For AlP (zinc blende), the lattice parameter a is to be brought to 5.565 Å, within 0.020 Å, by choice of share of Al replaced by In. Each run is a calculation with GFN1-xTB in tblite. Admissible settings: 0, 25, 50 and 100 %. No intermediate values can be computed.

The search begins at 50 %, where the value is 5.749 Å.

Since the value exceeds the target and one run gives no direction, the next run is at 100 %. The result is 5.975 Å.

From the last two runs, a straight line puts the target near 9 %. Taking the closest setting, 0 %, gives 5.560 Å.

This meets the target 5.565 Å within the tolerance. The search ends, having taken three runs.